Among 13 mercury-doped crystals, the goal is a change in volume per atom of 4.762 %, within 0.200 %. Candidates are calculated individually with r2SCAN+D3(BJ)-ATM using the unnamed code. For each candidate we already have the distance to the site's neighbours from earlier calculations:

| candidate | crystal structure | defect | mean distance to neighbours (Å) |
|---|---|---|---|
| SrGa2Au2 | Cmme | Hg-doped, cell of 30 atoms | 2.82 |
| CdAg2SnSeS3 | Cm | Hg-doped, cell of 32 atoms | 2.60 |
| CdTe | wurtzite | Hg-doped, cell of 36 atoms | 2.83 |
| TiZnO3 | R-3 | Hg-doped, cell of 40 atoms | 2.31 |
| GaCuSe2 | I-42d | Hg-doped, cell of 32 atoms | 2.61 |
| LaGaO3 | R-3c | Hg-doped, cell of 30 atoms | 2.19 |
| ZnMoO4 | P2/c | Hg-doped, cell of 24 atoms | 2.28 |
| Al6InSb7 | R3m | Hg-doped, cell of 56 atoms | 2.76 |
| Al3Ga5N8 | P3m1 | Hg-doped, cell of 48 atoms | 2.21 |
| CdSiAs2 | I-42d | Hg-doped, cell of 40 atoms | 2.64 |
| ZnF2 | rutile | Hg-doped, cell of 48 atoms | 2.26 |
| GaS | P6_3/mmc | Hg-doped, cell of 32 atoms | 2.53 |
| Zn5Te4Se | R3m | Hg-doped, cell of 40 atoms | 2.77 |

Earlier results show that, for mercury-doped crystals, those with a larger distance to the site's neighbours mostly have a smaller change in volume per atom. The choice of candidates follows this.

First up is Hg-doped CdSiAs2, and its change in volume per atom is 0.039 %.

That is too low, so the next candidate should have a smaller distance to the site's neighbours: Hg-doped Al3Ga5N8, with 2.21 Å. It gives 1.739 %.

This is too low. Going to a smaller distance to the site's neighbours leads to Hg-doped LaGaO3, at 2.19 Å, which gives 4.750 %.

This crystal matches the target within tolerance, which ends the search.